## Which of the films that contain magnesium reaches the wanted surface energy

The question here is which of 8 films that contain magnesium has a surface energy of 1.1 J/m², within 0.1 J/m². The surface energy was calculated with r2SCAN+D4 in the unnamed code, for one candidate at a time.

For each candidate, the mean nearest-neighbour distance is already known from earlier calculations, as listed below.

| candidate | crystal structure | film | mean nearest-neighbour distance (Å) |
|---|---|---|---|
| MgZnO2(110) | P4/mmm | 8.5 Å | 2.1038 |
| MgF2(110) | rutile | 13.1 Å | 1.9455 |
| MgCdS2(11-20) | P3m1 | 6.0 Å | 2.4179 |
| MgO(11-20) | wurtzite | 9.9 Å | 1.9317 |
| Mg2Zn3Te5(010) | R3m | 6.6 Å | 2.6348 |
| MgCdHg3S5(100) | Imm2 | 8.3 Å | 2.4621 |
| MgZn4O5(100) | C2/m | 17.4 Å | 2.0273 |
| Mg3ZnO4(110) | P4/mmm | 4.2 Å | 2.0949 |

The choice is guided by earlier results for films that contain magnesium: those with a larger mean nearest-neighbour distance mostly have a lower surface energy.

A first calculation for MgZn4O5(100) gives 2.5 J/m².

This is above the target, so we turned to Mg2Zn3Te5(010), whose mean nearest-neighbour distance of 2.6348 Å is larger. Its result is 0.4 J/m².

The linear estimate based on the last two results is a mean nearest-neighbour distance of about 2.4323 Å. We therefore calculated MgCdS2(11-20), whose mean nearest-neighbour distance of 2.4179 Å is the closest among those left, and obtained 0.6 J/m².

The result falls short of the target, which points to a crystal with a smaller mean nearest-neighbour distance. For MgZnO2(110), with 2.1038 Å, the value is 1.1 J/m².

This crystal therefore meets the requirement, and no further candidates need to be calculated.